The task is to tune the share of Se replaced by Te for ZnIn2Se4 (I-42m) until its lattice parameter a is 6.064 Å, give or take 0.020 Å. Each run is a PBEsol calculation in VASP 6.6.1. The setting is limited to a fixed set. It can take 0, 25, 50, 75 and 100 %, and nothing in between.

Starting at 0 % gives 5.748 Å. As the first run was made at an end of the range and fell short, there is just one direction left to explore. Trying 50 % gives 6.002 Å. The direction is right, so we keep going. At 75 %, the result is 6.072 Å. Close enough. The search stops after three runs. For exactly 6.064 Å, interpolation gives a setting of about 72.1 %.